Which of the films with (11-20) faces reaches the wanted ionisation energy?

We calculate the ionisation energy of 13 films with (11-20) faces one by one with PBEsol in VASP until one reaches 5.228 eV within 0.060 eV. For each candidate, the band gap is already known from earlier calculations:

```
candidate,crystal structure,film,band gap (eV)
Al4InP5(11-20),R3m,3.9 Å,2.10
Li2HCl(11-20),R-3m,11.6 Å,3.60
VGaC2(11-20),R3m,9.9 Å,0.57
HfSiC2(11-20),R3m,9.9 Å,0.77
AlGaIn3As5(11-20),R3m,6.3 Å,0.35
In2PN(11-20),P3m1,7.6 Å,0.66
AlGa2In2As5(11-20),R3m,8.2 Å,1.03
Zn4HgS5(11-20),R3m,5.8 Å,1.95
In3As2P(11-20),P3m1,8.5 Å,0.98
GaIn3N4(11-20),R3m,6.9 Å,0.71
Mg2AsI(11-20),R3m,4.4 Å,1.90
MgZnTe2(11-20),P3m1,8.8 Å,2.24
Na4TlBrCl4(11-20),R-3m,4.1 Å,4.21
```

For films with (11-20) faces, earlier results show that the ionisation energy mostly rises with the band gap, with a larger band gap giving a higher ionisation energy. This steers the search.

1. The search begins with In3As2P(11-20). Its ionisation energy is 5.014 eV.
2. To bring the value up, we take Mg2AsI(11-20), a crystal with a larger band gap of 1.90 eV. The result is 5.272 eV.

This crystal is the one the search looks for, so it ends here.